## Identification of a crystal with a specified bulk modulus among crystals of space group Pm

One of 17 crystals of space group Pm with a bulk modulus of 24.57 GPa, within a tolerance of 6.00 GPa, is sought. The candidates are calculated in turn with PET-MAD-S 1.6+D3(BJ), using UPET.

Earlier calculations provide the mean nearest-neighbour distance for every candidate. These values are collected in the following table.

| candidate | mean nearest-neighbour distance (Å) |
|---|---|
| Bi4Se3SI4 | 2.868 |
| ZnHg3SeS3 | 2.453 |
| La2BrCl5 | 2.950 |
| Al6SbAsP4 | 2.392 |
| SiGe4SnN8 | 1.815 |
| Bi4Sb4TeSe6S5 | 2.774 |
| Si8GeSnC10 | 1.891 |
| Ga6SbAsP4 | 2.375 |
| Ba5Sr3Zn4S12 | 2.588 |
| YSc4AlN6 | 2.170 |
| ZrHf3Se2S6 | 2.563 |
| Zr3SnSe6S2 | 2.625 |
| Sc2InBiTe6 | 2.904 |
| Sb4Te2Se3S | 2.789 |
| Mg3Cd5Te8 | 2.791 |
| BiSb3Te6 | 3.010 |
| W2Mo2Te5S3 | 2.532 |

The choice is guided by a trend seen in earlier results for crystals of space group Pm: among them, a larger mean nearest-neighbour distance mostly goes with a lower bulk modulus. As the first candidate, La2BrCl5 is taken. Its bulk modulus comes out as 35.78 GPa. To lower the result, a crystal with a larger mean nearest-neighbour distance is required, and BiSb3Te6, with 3.010 Å, is selected. It gives 27.55 GPa. This crystal is therefore the one that was sought, and the search ends.